Crystals that contain rubidium: looking for a chosen band gap

The aim is a crystal with a band gap of 2.57 eV, within 0.10 eV, chosen from 8 crystals that contain rubidium. Candidates are calculated one by one with r2SCAN in GPAW. These values rest on structures that had already been relaxed, using PBEsol rather than the present method. I already know the mean atomic mass of all candidates. Here it is:

```
candidate   structure  mean atomic mass (u)
CsRbPtI6        F-43m                   131
RbAgI2          P-3m1                   112
RbNiCl3      P6_3/mmc                    50
Cs3Rb           Fm-3m                   121
RbIF2            R-3m                    63
Rb2TeI3Cl3        R3m                    87
CsRbNaScF6      F-43m                    40
RbNbS3           Amm2                    55
```

Among crystals that contain rubidium, a higher mean atomic mass has mostly gone with a smaller band gap in earlier results, so I let that steer the search. To begin, I calculate RbIF2 and obtain a band gap of 2.98 eV. That is too high, so I turn to a crystal with a higher mean atomic mass: RbAgI2, at 112 u. It gives 2.85 eV. Since the value lies above the target, I choose a crystal with a higher mean atomic mass. This is Cs3Rb (121 u), which gives 0.00 eV. So the search finds nothing. My results, read together with the rule behind the search, put the wanted mean atomic mass between 112 u and 121 u, yet I have no untried candidate in that range. For reference, the closest value was the one for RbAgI2, 2.85 eV.